The task is to find, among 15 crystals that contain phosphorus, one with an effective hole mass of 0.804 mₑ, to within 0.030 mₑ. Each candidate needs its own r2SCAN calculation in the unnamed code. The table below lists the minimum direct gap of each candidate, taken from earlier calculations.

```
candidate             minimum direct gap (eV)
Al2In2SbP3 (Amm2)                         1.0
Al7Sb2As4P (R3m)                          1.2
AlTlAsP (Pmm2)                            0.5
AlGa2In2P5 (I-4m2)                        1.8
Y3ZnTlP4 (P-43m)                          2.0
Al2In3P5 (Imm2)                           1.9
Al3As2P (I-4m2)                           2.2
AlB2SbP2 (P3m1)                           0.8
Li3PSe2S2 (Fmm2)                          2.2
In3As2P (Cmc2_1)                          0.5
Ti2AlNi2P (R3m)                           0.5
Ga5BP6 (Cm)                               1.9
Al3In3SbAs3P2 (P31m)                      1.2
Ba2SbPO6 (Fm-3m)                          3.2
Ga7As6P (R3)                              1.2
```

We pick candidates with a simple rule that holds for crystals that contain phosphorus: a larger minimum direct gap usually comes with a larger effective hole mass.

For Li3PSe2S2, the first candidate, you obtain 1.321 mₑ.

Since the value exceeds the target, Al2In2SbP3 comes next, with a smaller minimum direct gap of 1.0 eV. It gives 0.225 mₑ.

A straight line through the two latest results reaches the target at a minimum direct gap of about 1.6 eV. The best match left is AlGa2In2P5 (1.8 eV), and it yields 0.245 mₑ.

The value is too low. Next is Y3ZnTlP4, whose minimum direct gap of 2.0 eV is larger, and the result is 0.805 mₑ.

The value is close enough to 0.804 mₑ, so this crystal is the answer.